### Biaxial strain in the (100) plane as a means of setting the minimum direct gap of ZrO2 (P4_2/mnm)

Using GPAW and HSE06@PBE, a series of runs was performed on ZrO2 (P4_2/mnm) to locate the biaxial strain in the (100) plane at which its minimum direct gap equals 5.49 eV within 0.01 eV. Structural relaxation was carried out beforehand with PBE, and the resulting structures were used without further change. Calculations are available only at -2.4, -1.2, 0, +1.2 and +2.4 %.

The first run, at −1.2 %, gives 5.58 eV.

This is above the target. Since a single run does not show which direction to take, a second run is made at +1.2 %, giving 5.49 eV.

As this lies within the tolerance around the target value, 5.49 eV, the search stops here after two runs.